Calculations (PBEsol, VASP 6.6.1) are used to find at which biaxial strain in the (001) plane the in-plane stress of Cr2WMoN4 (Pmm2) equals 8.30 GPa, to within 1.00 GPa. Only the settings -1.5, -0.75, +0.75 and +1.5 % are available for calculation.

The first run is made at +0.75 %. Result: 5.64 GPa. The value so far is too low. Since more stretching needs more tensile stress, the next setting was taken on the side this indicates: +1.5 %, which gave 10.73 GPa. The target of 8.30 GPa is bracketed by the results for +0.75 % and +1.5 %, and these settings are neighbours, but both results are outside the tolerance. The search therefore ends without a setting. The closest result is 10.73 GPa, obtained with +1.5 %. A straight line between the two results gives about +1.14 %.